For BP (zinc blende), I determine with PBEsol calculations in Quantum ESPRESSO the pressure at which the heat capacity at 300 K comes to 14.7 J/(K·mol of atoms) within 0.1 J/(K·mol of atoms). I could only run calculations at 0, 5, 10 and 20 GPa, so the answer is restricted to these settings.

A first calculation at 5 GPa results in 14.3 J/(K·mol of atoms). The value so far falls short of the target. To find the right direction, I make a second run at 0 GPa and find 14.7 J/(K·mol of atoms). This matches the target of 14.7 J/(K·mol of atoms) within the tolerance, so I stopped the search after two runs.